# Matching a desired minimum direct gap within a set of crystals that contain selenium

Here we search 9 crystals that contain selenium for one with a minimum direct gap of 0.27 eV, accepting a deviation of 0.02 eV. The calculations, made one candidate at a time, use PBEsol+D3(BJ) in SIESTA 5.4.2. These calculations start from crystal structures that had been relaxed with PBE. For every candidate the mean atomic mass is already known, as listed in the following table.

\begin{tabular}{lrr}
\hline
candidate & structure & mean atomic mass (u) \\
\hline
Zn5TeSeS3 & Imm2 & 62.97 \\
Cd5Te2Se3 & Imm2 & 105.42 \\
AlAgSeS & Cc & 61.47 \\
Mg7Te6Se & R-3m & 72.48 \\
Mg2SeS & R3m & 39.91 \\
MgZn3Se2S2 & P3m1 & 55.31 \\
Zn5CdSeS5 & P3m1 & 56.55 \\
KInSe2 & I-42d & 77.97 \\
Zn3Se2S & P3m1 & 64.36 \\
\hline
\end{tabular}

For crystals that contain selenium, earlier results suggest a simple rule: where the mean atomic mass is higher, the minimum direct gap is mostly smaller. We let this rule guide the search.

We begin with Zn3Se2S. Its minimum direct gap comes out as 1.35 eV. Because this is too high, the next run is for Cd5Te2Se3, a crystal with a higher mean atomic mass (105.42 u). It yields 0.26 eV. This crystal therefore meets the target of 0.27 eV, and the search is complete. It took two runs.